## The pressure that brings Bi2Sb2Te3Se3 (Cm) to the wanted lattice parameter b

I search for the pressure that gives Bi2Sb2Te3Se3 (Cm) a lattice parameter b of 4.178 Å, within 0.005 Å. The runs use vdW-DF-C09 in SIESTA 5.4.2. The available runs cover 0, 1.5, 3 and 4.5 GPa, with nothing in between.

The first result, at 1.5 GPa, is 4.211 Å.

The value so far is too high. Since pressure usually shortens the lattice parameters, I move to 4.5 GPa, which gives 4.149 Å.

The linear estimate from the last two runs puts the target at about 3.1 GPa. At 3 GPa, the closest setting I can use, the value is 4.181 Å.

This meets the target 4.178 Å within the tolerance, so no further runs are needed.